Using PBE in GPAW 26.7.0, we look for the strain along [100] under uniaxial stress that brings the volume per atom of Si6Sn5C (Cm) to 22.13 Å³, within 0.02 Å³. We can run calculations at -2.4, -1.2, 0, +1.2 and +2.4 % and at no other settings.

A first calculation at 0 % yields 22.29 Å³. The current value is too high. It is known that stretching a crystal usually gives it more volume, so -1.2 % is the sensible next step. The run at -1.2 % gives 22.17 Å³. The result moved towards the target without reaching it, so -2.4 %, further along, is next. It yields 22.06 Å³. The target of 22.13 Å³ sits between the values for the adjacent settings -2.4 % and -1.2 %, and neither lies within the tolerance. The search therefore stops with no setting found. The best of the two is -1.2 %, at 22.17 Å³, and linear interpolation suggests the target would be reached at about -1.6 %.